### Tuning the longitudinal speed of sound of AlP (zinc blende) by share of P replaced by N

At which share of P replaced by N does AlP (zinc blende) have a longitudinal speed of sound of 8.242 km/s, within 0.100 km/s? To be answered by PBEsol calculations in VASP 6.6.1. Runs are available only at 0, 25, 50, 75 and 100 %.

First run at 75 % gives 9.433 km/s.

Value too high. Probe at 50 % to find the direction: 8.546 km/s.

Right direction, not far enough. Next at 0 %: 7.929 km/s.

A line through the last two results gives about 25 %. Nearest setting is 25 %, result 8.303 km/s.

This is within the tolerance around the target of 8.242 km/s, so the search ends here after four runs.